**The pressure needed for a set lattice parameter b of Cd2Ag4GeSnS8 (Pm)**

Goal: the pressure at which Cd2Ag4GeSnS8 (Pm) has a lattice parameter b of 7.8502 Å, within 0.0200 Å. Calculations with PBEsol in VASP. Settings other than 0, 1.5, 3 and 4.5 GPa cannot be run.

Beginning at 0 GPa: 7.8836 Å. Pressure usually shortens the lattice parameters. With the value too high, this points to 3 GPa, which gives 7.7303 Å. The target lies between the results at 0 GPa and 3 GPa, so next is 1.5 GPa: 7.8057 Å. Between 0 GPa and 1.5 GPa the result crosses the target of 7.8502 Å, but both miss the tolerance, and there is no setting between them. Best result: 7.8836 Å, for 0 GPa. A straight line between the two reaches the target near 0.6 GPa.